### Matching a target density within a set of crystals of space group Amm2

To find a crystal with a density of 4.53 g/cm³ (tolerance 0.30 g/cm³) among 13 crystals of space group Amm2, we calculated candidates individually with MACE-MPA-0 in MACE 0.3.16.

The mean atomic mass of each candidate is already known and listed below.

| candidate | mean atomic mass (u) |
|---|---|
| Ga3InBiAs3 | 94.7 |
| Zr2Hf2TaNbN6 | 74.8 |
| Li12Au4SO11 | 38.5 |
| Sr2ZrPbO6 | 57.0 |
| BaSrRu2O6 | 52.3 |
| Cu4Hg2GeSnO8 | 60.9 |
| Li4Co3MoP4 | 35.4 |
| GaIn3SbAs3 | 95.1 |
| Li6SbAs | 29.8 |
| BaHf2SnO6 | 70.9 |
| Ag3Au3Sn2 | 144.0 |
| HfWSi4 | 79.1 |
| ZrHfCo4Si3Ge | 66.2 |

Earlier results for crystals of space group Amm2 show that those with a higher mean atomic mass mostly have a higher density, and this trend guided the choice of candidates. For Cu4Hg2GeSnO8, the first candidate, the calculated density is 7.36 g/cm³. Next, Li6SbAs was chosen for its lower mean atomic mass of 29.8 u, since the previous value was too high. It yields 2.75 g/cm³. From the last two results, a straight line meets the target at a mean atomic mass of roughly 41.8 u. Among those left, Li12Au4SO11 is nearest with 38.5 u, and its result is 5.47 g/cm³. Assuming a linear relation between the last two points, the target corresponds to a mean atomic mass of roughly 35.5 u. Among the candidates left, Li4Co3MoP4 is closest at 35.4 u, and it yields 4.18 g/cm³. With the results in hand and the search rule applied, the wanted crystal is expected to have a mean atomic mass between 35.4 u and 38.5 u. Among the candidates not yet tried, none lies in that range, and the search therefore ends here. The closest value was found for Li4Co3MoP4, namely 4.18 g/cm³.